## Which of the films with (010) faces that contain selenium has the wanted electron affinity

The electron affinity is to be 4.403 eV, within 0.030 eV, for one of 12 films with (010) faces that contain selenium. Candidates are calculated singly with PBEsol, using VASP.

The following table lists the band gap for each candidate, taken from earlier calculations.

```
candidate         crystal structure                     film  band gap (eV)
MgCd2Te2Se(010)                  Cm                    6.7 Å            1.8
MgCd3Se2S2(010)                  Cm                    4.2 Å            2.3
Cd4TeSeS2(010)                   Cm                    8.6 Å            1.6
Zn2SeS(010)                      Cm                    5.8 Å            2.1
LiInSe2(010)                 Pna2_1                   12.6 Å            1.8
ZnHg3Te2Se2(010)                 Cm                    8.7 Å            0.8
AlGaSe3(010)                     Cm                    3.8 Å            0.9
GeSe2(010)                     Fdd2                   21.6 Å            1.4
Zn5TeSeS3(010)                 Imm2                    7.9 Å            1.5
Mg2SeS(010)                    Pmmn                   16.0 Å            1.9
Ga2Se3(010)                       –  12 Å, Se at the surface            1.3
Ge2SeS(010)                      Cm                    7.7 Å            0.8
```

For films with (010) faces that contain selenium, earlier results show the electron affinity is mostly smaller where the band gap is larger. That points the way.

The first candidate is Ga2Se3(010). Its electron affinity comes out at 4.134 eV. Too low. We therefore take AlGaSe3(010), whose band gap is smaller (0.9 eV), and obtain 4.264 eV. Below target, so the next candidate has a smaller band gap. This is ZnHg3Te2Se2(010), at 0.8 eV, giving 4.387 eV. The result agrees with the target of 4.403 eV within the tolerance, so this is the crystal sought.